## Finding the shear strain between [0001] and [11-20] that gives KSbO3 (R-3) a chosen mean nearest-neighbour distance

This section determines the shear strain between [0001] and [11-20] that brings the mean nearest-neighbour distance of KSbO3 (R-3) to 2.146 Å within 0.001 Å. The calculations use PBE in the unnamed code. The setting must come from the list 0, +2.25, +4.5 and +6.75 %, as these are the only values at which a run is possible.

We begin at +6.75 % and obtain 2.130 Å. The search begins at one end of the available settings. The result lies below the target, which points the search inward. The run with +2.25 % follows and gives 2.141 Å. A straight line through the last two runs reaches the target at about +0.2 %. The nearest available setting is 0 %, and it gives 2.146 Å. Here the result reaches the target of 2.146 Å within the tolerance, and the search ends.